For Pt4Si3Ge (Cmc2_1), the biaxial strain in the (001) plane is adjusted until the strain normal to the plane comes to -1.011 %, within 0.100 %. The strain normal to the plane is calculated with PBE in CP2K. Runs are available only at -1, -0.5, +0.5 and +1 %.

The first run, at +0.5 %, gives -0.514 %. The last result was too high. The next setting was chosen on the side indicated by a known effect. That effect is that a crystal that is stretched in a plane usually gets thinner across it. With +1 %, the value is -0.973 %. This is within the tolerance of the target, so the search stops.